This search determined the strain along [001] under uniaxial stress at which the uniaxial stress of NiCu2PbS4 (I-4) equalled -0.349 GPa within 0.030 GPa, using revTPSS in VASP 6.6.1. Only the settings -1.6, -0.8, +0.8 and +1.6 % were open to calculation.

At +0.8 %, the starting point, the result was 0.159 GPa. -0.8 % was tried next and gave -0.164 GPa. It had been chosen because the value was too high and because more stretching needs more tensile stress.

A straight line through the last two runs reached the target at about -1.72 %. The nearest available setting, -1.6 %, gave -0.339 GPa. This was within the tolerance, and the search ended.